### Selection of crystals that contain fluorine with a given minimum direct gap

We search 10 crystals that contain fluorine for a minimum direct gap of 5.00 eV, within 0.10 eV, calculating one candidate at a time with PBE0 in VASP 6.6.1. The crystal structures were relaxed beforehand with r2SCAN. The known mean atomic mass of the candidates is as follows.

```
candidate   structure  mean atomic mass (u)
Na3ScCl4F2     I4/mmm                    29
K3ScCl4F2      I4/mmm                    34
Cs2PtCl3F3       Fmm2                    69
Li3ScCl4F2     I4/mmm                    25
Ag5Cl4F        I4/mmm                    70
ScAg3Cl4F2     I4/mmm                    55
Cs2PtBr3F3       Fmm2                    84
Cs2PtH3F3        Fmm2                    58
Cs2PtI3F3        Fmm2                   100
Ti4Pb2O9F2       C2/m                    46
```

Since earlier results for crystals that contain fluorine mostly pair a higher mean atomic mass with a smaller minimum direct gap, the candidates are chosen accordingly.

Starting with Li3ScCl4F2, the result is 6.83 eV.

The result exceeds the target. The next candidate therefore has a higher mean atomic mass: ScAg3Cl4F2 (55 u), which gives 5.07 eV.

The crystal matches the target value 5.00 eV within the tolerance, which ends the search.